**A beginner's guide to choosing among crystals of space group P-3m1 by maximum zone-centre phonon frequency without LO shift**

The task is to pick, from 15 crystals of space group P-3m1, the one whose maximum zone-centre phonon frequency without LO shift is 281 cm⁻¹ within 20 cm⁻¹. We work through the candidates one by one, using PBE in the unnamed plane-wave code.

From earlier calculations, we already know the bulk modulus of each candidate. They are listed here.

| candidate | bulk modulus (GPa) |
|---|---|
| Ag3Br2F | 45 |
| Mn2Pd | 94 |
| NiPtSn2 | 117 |
| ScGaCu2O4 | 140 |
| ZrTaN2 | 266 |
| Hg2PbSe2S | 55 |
| CuAu5Sn6 | 75 |
| LaScAl2O6 | 164 |
| Fe2Ni9Pt | 200 |
| AgPtSn2 | 79 |
| NiCu3Pt2 | 187 |
| TiMo2N3 | 322 |
| HfMoN2 | 285 |
| SrAl2GaSi | 51 |
| CuPd3Sn4 | 96 |

For crystals of space group P-3m1, earlier results suggest that a higher bulk modulus usually goes with a higher maximum zone-centre phonon frequency without LO shift. This helps us decide which candidate to try. We start with Hg2PbSe2S. The calculation gives 169 cm⁻¹. We are below the target, so we go to CuPd3Sn4, whose bulk modulus of 96 GPa is higher. This gives 195 cm⁻¹. A linear estimate from the last two results suggests a bulk modulus of about 232 GPa. Among the crystals still left, Fe2Ni9Pt is nearest, at 200 GPa. Its result is 279 cm⁻¹. This crystal matches the target closely enough, and the search is complete.